Task for GeSn (zinc blende): tune the pressure until the mean nearest-neighbour distance hits 2.6178 Å, within 0.0030 Å. All runs use GFN1-xTB in tblite 0.8.0. The setup allows runs at 0, 1.5, 3, 4.5 and 6 GPa and at no other settings.

We start at 0 GPa and get 2.6387 Å. The current value is too high. Because pressure usually brings the atoms closer together, the search continues with 3 GPa and gets 2.6019 Å. A straight line through the last two runs reaches the target at about 1.7 GPa. The nearest available setting is 1.5 GPa, and it gives 2.6194 Å. The result falls within the tolerance, and the search ends.

Below, every run from this note appears in the order of execution.

| pressure (GPa) | mean nearest-neighbour distance (Å) |
|---|---|
| 0 | 2.6387 |
| 3 | 2.6019 |
| 1.5 | 2.6194 |